### Screening crystals of space group P-6m2 for a target value of mean nearest-neighbour distance

The question here is which of 9 crystals of space group P-6m2 has a mean nearest-neighbour distance of 2.615 Å, within 0.040 Å. The mean nearest-neighbour distance is calculated with PET-MAD-S 1.6 in UPET, for one candidate at a time. What is known in advance is the mean atomic mass of each candidate, set out below.

```
candidate  mean atomic mass (u)
Cu3BiP                       86
Al2InCuO4                    37
BiSbTe4                     140
NbVCN                        42
ZnSiN2                       30
GaInBi2O6                    70
Ti6InSn                      65
HfNbCN                       74
TaNb6P7                      68
```

For crystals of space group P-6m2, earlier results suggest a simple guide: a higher mean atomic mass usually comes with a larger mean nearest-neighbour distance. The choice of candidates follows this rule.

The first candidate is GaInBi2O6, whose mean nearest-neighbour distance comes out as 2.092 Å. This is too low, so a crystal with a higher mean atomic mass comes next: Cu3BiP, whose mean atomic mass is 86 u. It gives 2.296 Å. Being too low, this points towards a higher mean atomic mass. The candidate BiSbTe4, with a mean atomic mass of 140 u, gives 3.133 Å. With the value of 2.296 Å for Cu3BiP as the nearest result, the search has reached its end. What has been computed so far, read together with the rule that shaped the search, requires a mean atomic mass between 86 u and 140 u. Among the candidates still untried, none has a mean atomic mass in that range.